The volume per atom of Ge2PNO (Cc) depends on the biaxial strain in the (001) plane. We look for the biaxial strain in the (001) plane that gives 17.25 Å³, within 0.08 Å³. For this we run PET-OMat-S calculations in UPET. Only a fixed set of settings is available. These are 0, +1.2, +2.4 and +3.6 %.

At +1.2 %, the first run gives 17.47 Å³. Our value is too high. It is known that stretching a crystal usually gives it more volume. This points to 0 % as the next setting. With 0 %, the value is 17.07 Å³. Here the target of 17.25 Å³ lies between two neighbouring settings, 0 % and +1.2 %. Neither of their results is within the tolerance. Of the two, 0 % comes closest, at 17.07 Å³. Interpolating linearly, the target would be met at about +0.5 %.